r2SCAN calculations in the unnamed plane-wave code are used to find the biaxial strain in the (0001) plane at which the strain normal to the plane of NiAs (NiAs type) equals 1.89 % to within 0.20 %. Runs are available at -2, -1, +1 and +2 % and at no other settings.

Starting at +1 %, we get a result of -0.83 %.

The value obtained so far is too low. Since a crystal that is stretched in a plane usually gets thinner across it, the next run uses -2 %, which gives 1.92 %.

The result is close enough to the target of 1.89 %, and no further runs are needed.

By interpolation, the setting for exactly 1.89 % lies at about -1.97 %.